The question is which biaxial strain in the (0001) plane brings the maximum zone-centre phonon frequency without LO shift of AlGaBAs3 (P3m1) to 615.6 cm⁻¹, within 0.6 cm⁻¹. Each run uses PBE in GPAW. The search is limited to runs at -0.8, 0, +0.8 and +1.6 %.

The first run, at 0 %, gives 614.2 cm⁻¹. That is too low, and one run does not show which way to go. A second run at +1.6 % gives 604.1 cm⁻¹. The change moved the result away from the target. At −0.8 %, on the opposite side, it is 615.6 cm⁻¹. That meets the target of 615.6 cm⁻¹ within tolerance. The search stops here, after three runs.

The table below lists each run in the order it was made.

```
strain (%)  max. phonon at Γ, no LO shift (cm⁻¹)
0                                          614.2
1.6                                        604.1
−0.8                                       615.6
```